Finding a set band gap among crystals that contain sulfur

Among 16 crystals that contain sulfur, which one has a band gap of 1.0 eV, within 0.2 eV? AM05 calculations in Quantum ESPRESSO 7.5 are run for one candidate at a time. Geometries were not relaxed here. They were taken from a relaxation with PBE. The mean atomic mass of each candidate is already known:

| candidate | mean atomic mass (u) |
|---|---|
| RbLiSO4 (P6_3) | 26.9 |
| Cu3Se2S (P3m1) | 63.4 |
| KNaAu2S2 (Amm2) | 86.7 |
| NaLiSO4 (P6_3) | 18.0 |
| WS3 (P4/ncc) | 70.0 |
| InSbS2O2 (Cmmm) | 55.4 |
| Li2TaNbS6 (R3) | 48.0 |
| ZnSO4 (F-43m) | 26.9 |
| KLiAu2S2 (Amm2) | 84.0 |
| Ca2ZnCdS4 (P4/mmm) | 48.3 |
| Cd2SeS (P-4m2) | 84.0 |
| KLiSO4 (P6_3) | 20.3 |
| Bi2CS (Cm) | 115.5 |
| TaInS2O2 (Cmmm) | 65.3 |
| HgSO4 (F-43m) | 49.4 |
| CdHg2S3 (P3m1) | 101.6 |

For crystals that contain sulfur, earlier results indicate that the band gap is mostly smaller where the mean atomic mass is higher. The search uses this to decide which candidate to try.

First candidate: Ca2ZnCdS4, with 0.0 eV. The result is below the target. ZnSO4 has a lower mean atomic mass (26.9 u) and is tried next. It gives 4.3 eV. A linear estimate from the last two results gives a mean atomic mass of about 43.3 u. The nearest candidate left is Li2TaNbS6 (48.0 u). Result: 0.8 eV. That matches 1.0 eV. Search done after three runs.